NbRh3 (Cu3Au type): adjusting biaxial strain in the (111) plane to reach a wanted volume per atom

To see at which biaxial strain in the (111) plane NbRh3 (Cu3Au type) attains a volume per atom of 14.077 Å³, within 0.030 Å³, we run a sequence of calculations with HISS in the unnamed plane-wave code. It is worth stating the constraint explicitly: the only settings available for runs are -3, -2, -1 and 0 %.

The first calculation is done at −2 %. It gives 13.672 Å³. The value so far is too low. Since stretching a crystal usually gives it more volume, the next setting should lie on the side this indicates, and so we take −1 %, which gives 13.879 Å³. If we draw a straight line through the last two points, it meets the target near 0.0 %. We take 0 %, the closest setting we have, and obtain 14.086 Å³. With this the target of 14.077 Å³ is reached within the tolerance, and the search ends after three runs.

In order of execution, the runs discussed so far are summarised below.

```
strain (%)  volume per atom (Å³)
−2                        13.672
−1                        13.879
0                         14.086
```